Calculations with VASP, using PBE, are employed to determine the pressure at which the lattice parameter a of InCu2Ag (F-43m) equals 6.2533 Å to within 0.0070 Å. Calculations are, however, available only at 0, 2, 4, 6 and 8 GPa, so the answer must be drawn from these settings alone.

A first calculation at 0 GPa produces 6.3592 Å. It is known that pressure usually shortens the lattice parameters. As the result obtained so far is too high, the search moves accordingly to 2 GPa, where the value is 6.3188 Å.

A straight line through the last two runs reaches the target at about 5.2 GPa. The nearest available setting is 6 GPa, which gives 6.2489 Å. With the target met to within the tolerance, nothing further is required.

A complete record of the runs, in the order made, is given in the table below.

```
pressure (GPa),a (Å)
0,6.3592
2,6.3188
6,6.2489
```